### A crystal with a set band gap among crystals of space group Imm2

This search looks for a band gap of 4.81 eV, within 0.20 eV, among 14 crystals of space group Imm2, calculating one candidate at a time with HSE06@PBE in GPAW 26.7.0. The geometries used here were relaxed with r2SCAN in an earlier step.

The table lists the known mean atomic mass of each candidate.

```
candidate	mean atomic mass (u)
Si5Sn	43.19
HfSi2SnO8	40.11
ZrHfPb2O6	78.01
SrGe6N8	42.36
NaLaSn2O6	49.53
YAlInN3	45.45
CsRbPdBr5F	82.59
Ta3N5	76.61
CsRbSnI5F	110.07
GaIn2SbP2	80.51
LaYAl2O6	37.78
MgZn2Te3	89.64
BaSrPb2O6	73.53
Al3Sb2As	66.56
```

Earlier results for crystals of space group Imm2 show that a higher mean atomic mass mostly goes with a smaller band gap. This guides the choice.

The first run, on Ta3N5, yields 2.55 eV. The value falls short of the target, which points to a lower mean atomic mass. YAlInN3, with 45.45 u, gives 2.42 eV. The result for YAlInN3 moved away from the target, against the rule of thumb, so the mean atomic mass is not all that counts. The search goes on. A lower mean atomic mass should raise the result, so LaYAl2O6 (37.78 u) follows and gives 6.00 eV. Linear estimate: a mean atomic mass of about 40.33 u. Nearest remaining candidate: HfSi2SnO8, at 40.11 u, giving 4.84 eV. This crystal fits the target, and no further candidates are needed.